Screening crystals of space group Amm2 by formation energy

Target: formation energy of -1.06 eV/atom ± 0.04 eV/atom among 9 crystals of space group Amm2. Candidates are calculated one by one with PBE+D3(BJ) in Quantum ESPRESSO. The candidates and their mean nearest-neighbour distances, as found in earlier calculations, are as follows.

| candidate | mean nearest-neighbour distance (Å) |
|---|---|
| NaGa2AgBr8 | 2.44 |
| B6PN5 | 1.48 |
| B6AsN5 | 1.49 |
| MgCd2SnO4 | 2.06 |
| GaAgSeS | 2.47 |
| AlAgTe2 | 2.77 |
| NaAlTe2 | 2.76 |
| B6SbN5 | 1.51 |
| AlCuTe2 | 2.68 |

The choice of candidates follows a trend seen earlier for crystals of space group Amm2. Those with a larger mean nearest-neighbour distance mostly have a higher formation energy. The search starts at NaAlTe2, which gives a formation energy of -0.43 eV/atom. The result is too high. Moving to a smaller mean nearest-neighbour distance, MgCd2SnO4 at 2.06 Å gives -1.39 eV/atom. From the last two results on a straight line, the target lies at about 2.30 Å in mean nearest-neighbour distance. The run on NaGa2AgBr8 (2.44 Å) gives -1.06 eV/atom. This crystal is the one that was looked for, and the search ends.